## Finding the biaxial strain in the (0001) plane at which Al4Se3S (P3m1) reaches a target in-plane stress

The question here is at which biaxial strain in the (0001) plane the in-plane stress of Al4Se3S (P3m1) reaches 3.195 GPa, within 0.400 GPa. Calculations with PBE+D3(BJ) in VASP 6.6.1 are used to answer it. Only the settings -3, -1.5, +1.5 and +3 % were available for the runs.

Starting at -1.5 %, the calculation gives -1.885 GPa. It is known that more stretching needs more tensile stress. With the present value too low, the next run therefore uses +3 %, which yields 3.184 GPa. Reaching 3.184 GPa at +3 %, the run meets the target of 3.195 GPa. The search took two runs.